Finding the right pressure for a chosen band gap in ZnTe (zinc blende)

At which pressure does the band gap of ZnTe (zinc blende) reach 1.15 eV, within 0.01 eV? Calculations with PBEsol in CP2K can answer this. Runs were possible at a fixed set of settings only. These were 0, 0.5, 1, 1.5 and 2 GPa.

A first calculation at 0 GPa gives 1.06 eV. The search began at an extreme setting. The result came out too low. Only settings on one side can raise it, so 0.5 GPa is next. The new value is 1.11 eV.

Draw a straight line through the last two points. It reaches the target near 0.90 GPa. At 1 GPa, the nearest option, the result is 1.15 eV. This is close enough to the target of 1.15 eV. The search stops after three runs.